In this exercise, we search 10 crystals that contain arsenic for one with a transverse speed of sound of 3.31 km/s, to within 0.03 km/s. Each candidate is calculated separately with LDA in GPAW 26.7.0.

The following table shows the mean nearest-neighbour distance for all candidates, known from earlier calculations.

| candidate | structure | mean nearest-neighbour distance (Å) |
|---|---|---|
| AlIn2As2P | Cm | 2.438 |
| Al3SbAs2 | I-4m2 | 2.487 |
| AlAs | Pa-3 | 2.409 |
| GaInAs2 | P-4m2 | 2.493 |
| Al4SbAs2P | P-42m | 2.434 |
| TaNbAs2 | Imm2 | 2.582 |
| GaAlAs2 | P3m1 | 2.437 |
| SrAgAs | P6_3/mmc | 2.801 |
| AlGaSbAs | P3m1 | 2.491 |
| ZrRhAs | half-Heusler | 2.596 |

Earlier results tell us something useful here: among crystals that contain arsenic, the transverse speed of sound is mostly lower when the mean nearest-neighbour distance is larger. The choice of candidates follows this trend.

1. Our first run is for TaNbAs2, which gives 3.10 km/s.
2. The value is too low, so we choose GaInAs2, which has a smaller mean nearest-neighbour distance of 2.493 Å. The calculation gives 2.45 km/s.
3. With GaInAs2, the result moved the wrong way. The rule of thumb does not always hold, so other things besides the mean nearest-neighbour distance matter. The search continues. We need a higher result, which points to a smaller mean nearest-neighbour distance. AlAs, with 2.409 Å, gives 3.30 km/s.

This lies within the tolerance of the target, so we have found our crystal.